Task: find the strain along [0001] under uniaxial stress that gave GaInAs2 (R3m) a mean nearest-neighbour distance of 2.543 Å, to within 0.001 Å. The calculations were done with vdW-DF-cx in SIESTA. Only 0, +0.5, +1 and +1.5 % were open to calculation, so the answer had to be chosen from among these values.

The first run, at 0 %, gave 2.531 Å.

At this stage the value was too low. It is known that stretching a crystal usually moves its atoms apart. The search therefore continued with +1 %, and the result was 2.539 Å.

Drawing a straight line through the last two results, we estimated the target at about +1.50 %. We ran at +1.5 %, the nearest available setting, and obtained 2.543 Å.

This was within the tolerance of the target, and the search ended after three runs.